### Adjusting biaxial strain in the (0001) plane to reach a set volume per atom for ReSnSe2S2 (P3m1)

The aim is to find the biaxial strain in the (0001) plane at which the volume per atom of ReSnSe2S2 (P3m1) comes to 21.058 Å³, within 0.020 Å³, using PBE+D3(BJ) calculations in VASP. Calculations can be carried out only at the following settings: 0, +0.5, +1 and +1.5 %.

The search starts at 0 %, which gives 20.912 Å³.

Because stretching a crystal usually gives it more volume, a value that is too low indicates which side to search next. The choice is +0.5 %, giving 21.061 Å³.

This is within the tolerance of the target, and the search ends.

For exactly 21.058 Å³, interpolation between runs gives about +0.490 %.